## Pressure required for a target volume per atom in MgCdS2 (R-3m)

The aim is to find the pressure at which MgCdS2 (R-3m) has a volume per atom of 17.77 Å³, to within 0.10 Å³. Calculations were performed with PBE using Quantum ESPRESSO. Calculations are available only at the following settings: 0, 4, 8 and 12 GPa.

Starting at 12 GPa, the value obtained is 17.13 Å³. As pressure lowers the volume per atom, and the value obtained so far was too low, the search continued with 8 GPa. The result was 17.74 Å³. As the result falls within the tolerance, the search is complete.